Which of the crystals of space group Cm meets the density requirement

We search 10 crystals of space group Cm for a density of 5.3 g/cm³ within 0.2 g/cm³, running SevenNet-0+D3(BJ) in SevenNet on one candidate after another.

The mean atomic mass is known beforehand for each candidate:

```
candidate   mean atomic mass (u)
AlGaInP3                   50.74
ZrTa2HgO8                  65.14
TaInBiSbO8                 62.88
Sc2TiSiO7                  25.26
GaAlSb2                    85.06
GaIn3TeSe3                 97.34
Hf5Se4S6                   93.38
Sb4Te2Se3S                101.12
Al4SbAs3                   56.81
Zn5HgSe2S4                 67.81
```

For crystals of space group Cm, earlier results link a higher mean atomic mass to a higher density in most cases, and the search follows this trend.

The first candidate is Hf5Se4S6, with a density of 6.9 g/cm³. Above target. Next comes Zn5HgSe2S4, with a lower mean atomic mass (67.81 u), and the result is 5.2 g/cm³. That result matches the target within the tolerance, and this crystal is the one the search looks for.